To find a crystal with an electron affinity of 2.47 eV, within 0.10 eV, candidates from a set of 11 films with (001) faces are calculated one by one. The calculations use PBE+D3 in CP2K 2026.2. Before these calculations, all structures were relaxed with a different method, PBEsol. For each candidate, the band gap is already known from previous calculations. These values are listed below.

| candidate | crystal structure | film | band gap (eV) |
|---|---|---|---|
| KCl(001) | rock salt | 18.7 Å | 5.1 |
| MgSiO3(001) | C2/c | 4.9 Å | 3.3 |
| Al2O3(001) | C2/m | 10.9 Å | 2.7 |
| LaGaO3(001) | Pnma | 11.0 Å | 2.5 |
| Mg2ZnO3(001) | Immm | 17.9 Å | 1.4 |
| Mg5Zn2O7(001) | C2/m | 13.2 Å | 2.0 |
| BaCl2(001) | Pnma | 18.7 Å | 5.1 |
| LiAlO2(001) | P4_12_12 | 7.8 Å | 3.8 |
| Na3PS4(001) | I-43m | 17.3 Å | 2.4 |
| BaI2(001) | Pnma | 21.1 Å | 3.5 |
| Hg2P3Cl(001) | C2/c | 11.2 Å | 0.4 |

Among films with (001) faces, earlier results suggest that the electron affinity mostly falls as the band gap rises. The search uses this to choose the next candidate.

The search begins with BaI2(001), which gives 1.76 eV.

To bring the result up, the search picks a crystal with a smaller band gap: LaGaO3(001) (2.5 eV). It gives 3.59 eV.

By a linear estimate from the last two results, the target corresponds to a band gap near 3.1 eV. The closest remaining candidate is MgSiO3(001) (3.3 eV), which yields 2.49 eV.

This crystal meets the target of 2.47 eV, which ends the search.